The search covers 12 crystals with the half-Heusler structure that contain silicon and looks for a maximum atomic spin moment of 1.5 μB within 0.1 μB. Each candidate is calculated in turn with r2SCAN in VASP.

The mean nearest-neighbour distance of every candidate is known from earlier calculations and is listed below.

| candidate | mean nearest-neighbour distance (Å) |
|---|---|
| CoNiSi | 2.3136 |
| MnAgSi | 2.6000 |
| MnPtSi | 2.5234 |
| MnAuSi | 2.5926 |
| VNiSi | 2.3588 |
| NiMoSi | 2.4148 |
| PdMoSi | 2.5563 |
| HfCoSi | 2.4882 |
| VWSi | 2.5493 |
| MnHgSi | 2.7031 |
| VPtSi | 2.5091 |
| CoMoSi | 2.3888 |

Within crystals with the half-Heusler structure that contain silicon, candidates with a larger mean nearest-neighbour distance have mostly shown a larger maximum atomic spin moment in earlier results, which directs the selection. The first candidate is MnAuSi, with a maximum atomic spin moment of 4.1 μB. Since the value is too high, the next candidate is NiMoSi, whose mean nearest-neighbour distance is smaller (2.4148 Å). Result: 1.4 μB. This crystal is the match, found after two runs.